# Determination of the biaxial strain in its plane at which GeS (single layer) attains a given band gap

The band gap of GeS (single layer) is to be brought to 1.307 eV, with a tolerance of 0.020 eV, by varying the biaxial strain in its plane. All values are obtained from PBE calculations in FLEUR. All structures used here had been relaxed beforehand, with PBEsol. Calculations can be carried out at the following settings only: -1.2, 0, +1.2 and +2.4 %.

The first run, at +2.4 %, gives 1.606 eV.

The first run is made at an extreme setting and yields a value that is too high. The remaining settings all lie on one side of it, so 0 % is chosen next. The result is 1.312 eV. The result agrees with the target within the tolerance, so the search is stopped after two runs.